Among 11 crystals of space group Cm, which one has a density of 4.140 g/cm³, to within 0.500 g/cm³? Each candidate is calculated in turn with SevenNet-l3i5, using SevenNet 0.13.0. The following table gives the known mean atomic mass for each candidate.

| candidate | mean atomic mass (u) |
|---|---|
| Hf2MnAs2 | 112.4 |
| Ba2SrTi3O9 | 43.3 |
| Ni2Pt7Ir | 167.5 |
| BaPbSO5 | 57.1 |
| MgCoO2 | 28.8 |
| AlGa5SbN5 | 47.3 |
| AlGa4SbP4 | 55.2 |
| MnFe2Ni2Pd | 65.1 |
| TaAgW3 | 168.1 |
| Mg3Pb3Se2S4 | 81.7 |
| Si7Sn | 39.4 |

Previous work on crystals of space group Cm shows that a higher mean atomic mass mostly comes with a higher density, which gives us a sensible order in which to try the candidates.

The search begins with Si7Sn, for which the result is 2.969 g/cm³. Since the value is too low, we try AlGa4SbP4, whose mean atomic mass is higher at 55.2 u. The result is 4.088 g/cm³. That matches the target of 4.140 g/cm³ within the tolerance, and the search is complete after two runs.